Which of 13 crystals of space group Cm that contain selenium has a minimum direct gap of 0.34 eV, within 0.07 eV? The minimum direct gap is calculated for one candidate at a time with HSE06@PBE in GPAW 26.7.0. The crystal structures had been relaxed beforehand with PBE.

The candidates and their mean atomic mass, which is already known, are given below.

| candidate | mean atomic mass (u) |
|---|---|
| Zn2Cd3TeSe4 | 91.15 |
| In8TeSeS6 | 82.34 |
| In4TeSe2S | 97.11 |
| Mg2Hg2TeSe3 | 101.79 |
| Ge2BiSbTeSe4 | 102.16 |
| ZnCd2Se2S | 80.03 |
| Mg2Cd2TeSe3 | 79.74 |
| Zn2Cd4Te3Se3 | 100.01 |
| MgZn5Se6 | 68.75 |
| Mg2Zn2TeSe3 | 67.99 |
| In2Sb2Te5Se | 119.01 |
| ZnPb2Se2S | 111.63 |
| Sb2Te2Se | 115.54 |

The selection is guided by a trend seen in earlier results for crystals of space group Cm that contain selenium: those with a higher mean atomic mass tend to have a smaller minimum direct gap.

The search starts with Zn2Cd3TeSe4, and the result is 1.37 eV.

Being too high, the last result points to a higher mean atomic mass. Sb2Te2Se, with 115.54 u, is calculated next and gives 0.31 eV.

This crystal therefore meets the requirement, and the search concludes after two runs.